The question for this entry: which of 11 crystals of space group P1 has a band gap of 1.4 eV, within 0.1 eV? We calculate the band gap with LDA in VASP, one candidate at a time.

The following table collects the volume per atom of the candidates from earlier calculations.

| candidate | volume per atom (Å³) |
|---|---|
| CsZnBAsPO8 | 14.125 |
| Mg4Si3GeN8 | 10.696 |
| ZrSi2GeN4O2 | 13.402 |
| Li4TeSeO6 | 11.295 |
| Hf4SO7 | 11.493 |
| ScAl6Ga3In2P12 | 21.123 |
| Zr2HfTiO8 | 10.836 |
| SrCa3Zn2W2O12 | 11.478 |
| ScAlGa2In2N6 | 12.597 |
| Bi2Sb2Te5S | 30.703 |
| Zr3HfTe2S2O4 | 16.288 |

Earlier results for crystals of space group P1 show that those with a larger volume per atom mostly have a smaller band gap. We use this to guide the choice among the candidates.

We start with Hf4SO7, which gives 3.2 eV. The result is above the target. We move to a larger volume per atom and pick ScAl6Ga3In2P12 (21.123 Å³), which gives 1.4 eV. That is close enough to 1.4 eV, and this crystal is the one we were after.